Target: a shear modulus of 107.90 GPa, within 5.00 GPa. Candidates: 14 crystals that contain germanium. Each is calculated in turn with r2SCAN in the unnamed code.

Known values of the volume per atom from earlier calculations are listed for all candidates.

```
candidate            volume per atom (Å³)
Al4GeSb2Se (I-42m)                 26.572
Zn2Ge2Sb3P (C2)                    26.059
Si3Ge3N8 (C2)                      10.380
ThOs2Ge2 (I4/mmm)                  18.390
PdPtGe (I-4m2)                     16.495
Fe2Si3Ge (I4mm)                    12.643
Ti4NiPt3Ge4 (P-43m)                16.868
Si3GeO8 (C2/m)                      8.153
AlRu2Ge (P4/mmm)                   13.270
Si9Ge2Sn (P31m)                    21.573
Si2GeSnO8 (C2)                     15.111
HfGeO4 (I4_1/a)                    10.329
Ge3N4 (P6_3/m)                     12.328
In4GeSb2Se (I-42m)                 32.467
```

Earlier results cover crystals that contain germanium. Within this group, the shear modulus is mostly lower when the volume per atom is larger. This trend guides the next choice. First, Al4GeSb2Se is tried. Its shear modulus is 33.52 GPa. Too low. The next pick is PdPtGe, whose volume per atom is smaller, at 16.495 Å³. It gives 43.42 GPa. The last result is too low. A crystal with a smaller volume per atom is next. This is HfGeO4, with a volume per atom of 10.329 Å³. It gives 104.58 GPa. Its value meets the target of 107.90 GPa within the tolerance. The search stops with this crystal.